For MoSiC (I4mm), which biaxial strain in the (001) plane brings the volume per atom to 11.62 Å³, give or take 0.04 Å³? We find out by running PBE in SIESTA. Only the settings -1.6, -0.8, 0, +0.8 and +1.6 % can actually be computed here.

The first run, at 0 %, gives 11.93 Å³.

We are too high at the moment. Recall that stretching a crystal usually gives it more volume. Following that, we try -0.8 % next, which gives 11.77 Å³.

The last two runs, joined by a straight line, point to roughly -1.55 %. We take -1.6 %, the nearest option, which gives 11.62 Å³.

That meets the target, so we stop after three runs.